## A survey of point defects in crystals that contain tantalum for a target substitution energy

Among 11 point defects in crystals that contain tantalum, we seek one whose substitution energy is 2.140 eV within 0.080 eV, calculating candidates one by one with rev-vdW-DF2 in Quantum ESPRESSO.

Previous calculations provide the change in volume per atom for all of the candidates. These values are given below.

| candidate | crystal structure | defect | change in volume (%) |
|---|---|---|---|
| TaWTe2Se2 | P3m1 | Sb-doped, cell of 24 atoms | 0.52 |
| TaMoS4 | P-6m2 | As-doped, cell of 24 atoms | 0.48 |
| TaMoTe2S2 | P-6m2 | Sb-doped, cell of 24 atoms | 5.84 |
| TaTeSe | P-6m2 | Bi-doped, cell of 24 atoms | 1.93 |
| TaW3S8 | Pmm2 | Bi-doped, cell of 24 atoms | 5.28 |
| TaMoTeSe3 | P3m1 | N-doped, cell of 24 atoms | −1.07 |
| TaWSe3S | P3m1 | Bi-doped, cell of 24 atoms | 3.12 |
| TaWSe4 | P-6m2 | P-doped, cell of 24 atoms | −0.52 |
| TaMoTe2Se2 | P-6m2 | Bi-doped, cell of 24 atoms | −0.42 |
| TaWS4 | P-6m2 | P-doped, cell of 24 atoms | 0.06 |
| HfTaSe4 | P-3m1 | As-doped, cell of 24 atoms | −1.03 |

Among point defects in crystals that contain tantalum, a larger change in volume per atom has generally gone together with a higher substitution energy in earlier results. The search makes use of this.

We begin with Bi-doped TaW3S8, which gives 5.591 eV.

This is too high, so a crystal with a smaller change in volume per atom is taken next: P-doped TaWSe4, whose change in volume per atom is −0.52 %. It gives 1.296 eV.

On a linear estimate from the last two results, the target corresponds to a change in volume per atom of roughly 0.62 %. The closest remaining candidate is Sb-doped TaWTe2Se2, at 0.52 %, which yields 1.714 eV.

A straight line through the last two results puts the target at a change in volume per atom of about 1.58 %. Of the remaining candidates, Bi-doped TaTeSe comes nearest (1.93 %), and it gives 2.103 eV.

This crystal therefore meets the requirement, and the search is complete.